The question is which of 15 films with (110) faces has a work function of 4.15 eV, within 0.06 eV. It is answered by calculating the work function of the candidates one by one, with PBEsol in GPAW 26.7.0.

For each candidate, the mean nearest-neighbour distance has been calculated before. The values are as follows.

```json
[
  {"candidate": "Cs(110)", "crystal structure": "–", "film": "8 Å, Cs at the surface", "mean nearest-neighbour distance (Å)": 5.3661},
  {"candidate": "ScInCu2(110)", "crystal structure": "Heusler", "film": "8.9 Å", "mean nearest-neighbour distance (Å)": 2.7015},
  {"candidate": "LiSc2Pt(110)", "crystal structure": "Heusler", "film": "4.6 Å", "mean nearest-neighbour distance (Å)": 2.6814},
  {"candidate": "TaW(110)", "crystal structure": "–", "film": "9 Å, Ta at the surface", "mean nearest-neighbour distance (Å)": 2.7269},
  {"candidate": "TiAl2Cu(110)", "crystal structure": "P4/mmm", "film": "6.0 Å", "mean nearest-neighbour distance (Å)": 2.5950},
  {"candidate": "AlFe(110)", "crystal structure": "CsCl type", "film": "10.1 Å", "mean nearest-neighbour distance (Å)": 2.4554},
  {"candidate": "RuP2(110)", "crystal structure": "Pnnm", "film": "7.7 Å", "mean nearest-neighbour distance (Å)": 2.3156},
  {"candidate": "Cu(110)", "crystal structure": "fcc", "film": "3.8 Å", "mean nearest-neighbour distance (Å)": 2.4357},
  {"candidate": "Ni(110)", "crystal structure": "fcc", "film": "14.7 Å", "mean nearest-neighbour distance (Å)": 2.4103},
  {"candidate": "SrSi2(110)", "crystal structure": "I4_1/amd", "film": "10.9 Å", "mean nearest-neighbour distance (Å)": 2.5945},
  {"candidate": "Ti2AlGa(110)", "crystal structure": "Pmmm", "film": "6.9 Å", "mean nearest-neighbour distance (Å)": 2.7369},
  {"candidate": "Al4Co3Ru(110)", "crystal structure": "P4/mmm", "film": "8.1 Å", "mean nearest-neighbour distance (Å)": 2.4373},
  {"candidate": "SiSn3(110)", "crystal structure": "I-42d", "film": "5.6 Å", "mean nearest-neighbour distance (Å)": 2.8514},
  {"candidate": "WGe2(110)", "crystal structure": "I4/mmm", "film": "11.7 Å", "mean nearest-neighbour distance (Å)": 2.5857},
  {"candidate": "MgAu(110)", "crystal structure": "CsCl type", "film": "16.1 Å", "mean nearest-neighbour distance (Å)": 2.8051}
]
```

In earlier results for films with (110) faces, crystals with a larger mean nearest-neighbour distance mostly showed a smaller work function. Candidates are therefore picked with this trend in mind. First, Cu(110) is calculated, and a value of 4.54 eV is found. This result is too high, so a crystal with a larger mean nearest-neighbour distance is chosen next: MgAu(110), whose mean nearest-neighbour distance is 2.8051 Å. It gives 4.15 eV. The crystal that was sought has thus been found.